Among 10 crystals of four elements, we look for an effective hole mass of 2.025 mₑ, within 0.070 mₑ, by computing one candidate at a time with WC in FLEUR MaX-R8.1. We relax all crystal structures with PBEsol before these calculations.

For each candidate, the minimum direct gap is known from earlier calculations, as the following table shows.

```json
[
  {"candidate": "MgPb2SeS2 (P3m1)", "minimum direct gap (eV)": 1.518},
  {"candidate": "La2YScO6 (P3m1)", "minimum direct gap (eV)": 3.294},
  {"candidate": "AlGaInP3 (P3m1)", "minimum direct gap (eV)": 1.031},
  {"candidate": "CsNaPb2Cl6 (P4/mmm)", "minimum direct gap (eV)": 1.870},
  {"candidate": "AlGa2Sb2P (I-4m2)", "minimum direct gap (eV)": 0.491},
  {"candidate": "NbCu3Te3Se (R3m)", "minimum direct gap (eV)": 1.409},
  {"candidate": "HfTiSn2O6 (P4/mmm)", "minimum direct gap (eV)": 1.121},
  {"candidate": "BaTi2SnO6 (Amm2)", "minimum direct gap (eV)": 1.220},
  {"candidate": "AlGaInP3 (Imm2)", "minimum direct gap (eV)": 1.397},
  {"candidate": "Ga2InBiO6 (P-3m1)", "minimum direct gap (eV)": 1.673}
]
```

Earlier results for crystals of four elements show that those with a larger minimum direct gap mostly have a larger effective hole mass, and this guides the choice of candidates. The first candidate is MgPb2SeS2, whose effective hole mass comes out at 0.664 mₑ. To bring the value up, we move to Ga2InBiO6, which has a larger minimum direct gap (1.673 eV). Its result is 2.051 mₑ. With this result inside the tolerance, the search identifies this crystal and concludes after two runs.